## Setting the mean nearest-neighbour distance of BaSnO3 (cubic perovskite) by adjusting the strain along [001] under uniaxial stress

We want the strain along [001] under uniaxial stress at which BaSnO3 (cubic perovskite) has a mean nearest-neighbour distance of 2.221 Å, give or take 0.001 Å, and find it with rigid-ion Morse in LAMMPS. Any answer must be taken from the settings that can actually be run, which are -1.5, -1, -0.5 and 0 %.

The first run, at 0 %, gives 2.234 Å. The value so far is too high. Since stretching a crystal usually moves its atoms apart, the next run moves to -1 %, which gives 2.225 Å. A linear estimate from the last two runs gives about -1.44 %. The nearest setting we can use is -1.5 %, and it yields 2.221 Å. The result lies within the tolerance, which ends the search after three runs.